Our task is to find, among 14 crystals that contain lithium, a crystal whose density is 6.09 g/cm³, within 0.30 g/cm³. Each candidate is calculated in turn with PBEsol, using VASP 6.6.1.

We start from the mean atomic mass of the candidates, known in advance and given in the following table.

| candidate | structure | mean atomic mass (u) |
|---|---|---|
| LiBeP | P4/nmm | 15.64 |
| CsLiBi2O6 | R32 | 65.38 |
| NaLi2O3 | Amm2 | 14.14 |
| LiIn2BiS2 | I-4m2 | 84.95 |
| LiAsO3 | R-3c | 25.97 |
| LiHfPd2 | Heusler | 99.57 |
| LiInSe2 | P3m1 | 69.93 |
| Li3P | Fm-3m | 12.95 |
| Li4AlAgPt2 | R-3m | 69.10 |
| LiInW2O8 | P2 | 51.45 |
| LiMg14BiO16 | P4/mmm | 25.38 |
| Li3TlTe2Se | P4/mmm | 79.91 |
| LiAl3As2Se2 | P-4m2 | 49.46 |
| LiAg4F5 | R-3m | 53.34 |

Earlier results for crystals that contain lithium show that those with a higher mean atomic mass mostly have a higher density. We use this to guide the choice.

We begin with Li3TlTe2Se, for which the calculation gives 4.76 g/cm³. Too low, then, and so the next candidate should have a higher mean atomic mass. We take LiHfPd2 (99.57 u) and find 10.61 g/cm³. A linear estimate from the last two results points to a mean atomic mass of about 84.38 u. Of those left, LiIn2BiS2 is nearest at 84.95 u. It gives 5.30 g/cm³. With three runs completed, the search has found nothing, and it is worth seeing why it stops. The rule guiding the search, applied to the results so far, calls for a mean atomic mass between 84.95 u and 99.57 u when aiming at 6.09 g/cm³. No untried candidate falls between those values. The closest we came was 5.30 g/cm³, for LiIn2BiS2.